**Screening crystals of two elements for a set value of density**

Candidates from a set of 11 crystals of two elements are calculated in turn, with PBE+D3(BJ) in the unnamed code, until one has a density within 0.3 g/cm³ of 13.7 g/cm³. Known values of mean atomic mass for the candidates are listed below.

| candidate | mean atomic mass (u) |
|---|---|
| AlNi (CsCl type) | 43 |
| WSe2 (C2) | 114 |
| MoS2 (P3m1) | 53 |
| H4C5 (P2_1/c) | 7 |
| TiB (Cmcm) | 29 |
| HfN (NiAs type) | 96 |
| OsO2 (CdI2 type) | 74 |
| C3N (P3m1) | 13 |
| HfB4 (P6_3/mmc) | 44 |
| InAs (zinc blende) | 95 |
| HgF2 (CdI2 type) | 80 |

In earlier results for crystals of two elements, the mean atomic mass and the density mostly rise together: a higher mean atomic mass comes with a higher density. The search uses this. The first candidate is HfB4. Its density comes out as 8.1 g/cm³. To raise the value, a candidate with a higher mean atomic mass is taken: HfN, at 96 u. The result is 13.8 g/cm³. The target was 13.7 g/cm³. This crystal meets it within the tolerance, so the search stops here.